Crystals that contain tin: a search by elastic constant C11

Which of these 15 crystals that contain tin has an elastic constant C11 of 255 GPa, within 10 GPa? We calculate the elastic constant C11 for one candidate at a time, using MACE-MPA-0 in MACE 0.3.16.

The table below lists the volume per atom for each candidate, taken from earlier calculations.

| candidate | volume per atom (Å³) |
|---|---|
| FeRe2SnC (P4/mmm) | 13.0 |
| EuSnN2 (P3m1) | 17.9 |
| GeSn2C (P-4m2) | 22.3 |
| Ge2SnC3 (P3m1) | 14.0 |
| Ti3Co3Si2Sn (P-62m) | 14.2 |
| ZnAu2Sn2Pb (R3m) | 25.2 |
| Ni2CuSn (F-43m) | 13.4 |
| Ti2SnPbO6 (Fm-3m) | 12.4 |
| CsSnI2Br (P4/mmm) | 46.7 |
| Sn3N4 (I-43d) | 15.5 |
| Zr2Hf2SnS10 (R-3m) | 20.1 |
| BaSnTe2 (R-3m) | 38.4 |
| GeSnSeS (P4/mmm) | 24.0 |
| Sr3SnSe (P3m1) | 39.7 |
| AuPdSn2 (P-31m) | 22.2 |

Here is a helpful pattern from earlier results: among crystals that contain tin, the elastic constant C11 mostly falls as the volume per atom rises. So we let the volume per atom guide our choice. Our first candidate, Zr2Hf2SnS10, gives 186 GPa. That is too low, so next we try a crystal with a smaller volume per atom: Ti3Co3Si2Sn, whose volume per atom is 14.2 Å³. It gives 218 GPa. To bring the value up, we go to a crystal with a smaller volume per atom: FeRe2SnC, at 13.0 Å³. This gives 541 GPa. Too high. So we look for a larger volume per atom and choose Ge2SnC3, at 14.0 Å³. Its result is 248 GPa. This is the one we were after, with the target of 255 GPa met, and the search ends after four runs.